**Search for the biaxial strain in the (001) plane that gives Ti2N (I4_1/amd) the wanted strain normal to the plane**

The aim is to find the biaxial strain in the (001) plane at which Ti2N (I4_1/amd) has a strain normal to the plane of 1.2 % (within 0.1 %), using PBEsol calculations carried out with VASP 6.6.1. Runs are restricted to -2, -1, +1 and +2 %.

A value of -0.6 % is obtained in the first run, at +1 %.
Given that a crystal that is stretched in a plane usually gets thinner across it, and that the value so far is too low, the next setting is -1 %. It gives 0.6 %.
A straight line through the last two runs reaches the target at about -2.0 %. The nearest available setting is -2 %, which gives 1.2 %.
That is close enough to 1.2 %, and the search concludes after three runs.